Can one of 12 crystals that contain tantalum reach a Debye temperature of 553.64 K? A match within 10.00 K counts. We test candidates one after another with PBEsol, run in the unnamed code.

Earlier calculations give the volume per atom of each candidate. The table lists them.

| candidate | structure | volume per atom (Å³) |
|---|---|---|
| Ti2Ta3 | I4/mmm | 17.1 |
| TaV6 | I4/mmm | 13.7 |
| TaCrC2 | P4/mmm | 10.0 |
| Ta2O5 | Pmmn | 13.8 |
| TaSi2C3 | P3m1 | 11.6 |
| Hf2TaWN2 | P4mm | 14.0 |
| Y2TaNbO8 | C2 | 12.1 |
| HfTaMoC3 | Imm2 | 11.0 |
| TaNbMo2 | Cmm2 | 16.4 |
| Ti2TaGe6 | C222 | 15.6 |
| Ta2VN3 | R32 | 9.9 |
| TiTaSi | P-62m | 15.4 |

Earlier results for crystals that contain tantalum show a pattern. Those with a larger volume per atom mostly have a lower Debye temperature. This guides the choice of the next candidate.

1. First up is Y2TaNbO8, with a Debye temperature of 480.31 K.
2. That falls short. Next is HfTaMoC3, whose volume per atom is smaller at 11.0 Å³. The calculation yields 605.20 K.
3. Fitting a straight line to the last two results gives a volume per atom of about 11.5 Å³. So TaSi2C3 is next, at 11.6 Å³. Its result is 576.60 K.

The search ends here without a match. Going by the results so far and the rule behind the search, the wanted crystal should have a volume per atom between 11.6 Å³ and 12.1 Å³. None of the untried candidates falls in that range. The closest result came from TaSi2C3, at 576.60 K.